For ZnNi2Ge (Heusler), which pressure gives a maximum zone-centre phonon frequency without LO shift of 219 cm⁻¹ within 1 cm⁻¹? Calculations with r2SCAN in the unnamed plane-wave code decide. Only the settings 0, 1.5, 3 and 6 GPa are available for calculation.

At 1.5 GPa, the first run gives 223 cm⁻¹.

Since the value is too high and one run cannot show the direction, the next run is at 0 GPa. It gives 219 cm⁻¹. The result lies within the tolerance around the target 219 cm⁻¹. The search stops after two runs.